What share of Zn replaced by Mg puts the band gap of ZnCdTe2 (P3m1) at 1.074 eV? Within 0.030 eV is good enough. We try settings one by one with LDA in Quantum ESPRESSO. Structures first, then these numbers. The structures were relaxed with PBEsol. The choices are 0, 33.3, 66.7 and 100 %. Those are the only settings we can run.

We start at 100 %. That gives 1.151 eV. The first run used the extreme setting. Its value came out too high. That leaves one direction. We try 33.3 % and get 0.915 eV. The straight line through the last two results reaches the target near 78 %. So next is 66.7 %, the closest we have. That gives 1.085 eV. Close enough to 1.074 eV. We can stop.